### Search over biaxial strain in the (001) plane for a set elastic constant C11 in MgZnTe2 (P-4m2)

The target is an elastic constant C11 of 76.9 GPa for MgZnTe2 (P-4m2), with a tolerance of 0.6 GPa. The setting varied is biaxial strain in the (001) plane. Each run is a PBEsol calculation in Quantum ESPRESSO. Only -4.5, -3, -1.5 and 0 % can be used as settings.

Starting at 0 % gives a value of 70.3 GPa. An extreme setting was tried first. The value it gave was too low. Only one direction is left open. With -1.5 %, the value is 73.6 GPa.

The next setting comes from a straight line through the last two runs, which gives about -3.0 %. The nearest available choice is -3 %. The run there gives 77.2 GPa. That is within the allowed distance from 76.9 GPa. The search is complete.